# A search over pressure for a chosen Poisson's ratio of NaCl (rock salt)

Calculations with PET-OMAD-S in UPET were used to determine at which pressure the Poisson's ratio of NaCl (rock salt) came to 0.2974, within 0.0030. Only the settings 0, 2, 4 and 6 GPa were available for the runs.

A first run was made at 2 GPa and gave 0.2798.

The value was too low. Since one run alone did not show which way to go, a second run followed at 4 GPa, giving 0.2956. The search was therefore finished, having reached 0.2974 within the tolerance.